**Determination of the biaxial strain in its plane yielding a specified maximum zone-centre phonon frequency without LO shift for MoSeS (single layer)**

A maximum zone-centre phonon frequency without LO shift of 384.4 cm⁻¹, within 1.0 cm⁻¹, was sought for MoSeS (single layer) by varying the biaxial strain in its plane. All runs were performed with GFN1-xTB in tblite. The settings available for the runs are limited to -2, -1, 0, +1 and +2 %.

The first run, at 0 %, gave 373.8 cm⁻¹. As the value was too low and the direction of change was not yet known, a second run was made at -2 %. It gave 383.8 cm⁻¹. This lies within the tolerance, and the search was ended after two runs.